**Finding the pressure that gives YC2 (I4/mmm) a chosen lattice parameter a**

PBE calculations in VASP are used to find the pressure at which the lattice parameter a of YC2 (I4/mmm) equals 3.5492 Å to within 0.0070 Å. Runs are available at 0, 3, 6 and 12 GPa and at no other settings.

The search opens with a run at 0 GPa, which gives 3.6762 Å. The value obtained so far is too high. Since pressure usually shortens the lattice parameters, the next run uses 6 GPa, which gives 3.6033 Å. The linear estimate from the last two runs is about 10.5 GPa. The nearest setting we can use is 12 GPa, and it gives 3.5453 Å. This is within the tolerance, so the search is complete.